This entry records a search for the strain along [110] under uniaxial stress at which CsAu (CsCl type) has a uniaxial stress of 0.16 GPa, to within 0.03 GPa. All runs use PBE in the unnamed code. Calculations could be carried out only at the following settings: -2, -1, +1 and +2 %.

Starting at +2 %, the calculation yielded 0.29 GPa. Since the value so far is too high and more stretching needs more tensile stress, the search continued with -1 %. This run gave -0.16 GPa. The last two results, joined by a straight line, indicate roughly +1.1 %. At +1 %, the closest setting, the result was 0.15 GPa. The result agrees with the target of 0.16 GPa within the tolerance, so no further runs are needed. The search took three runs.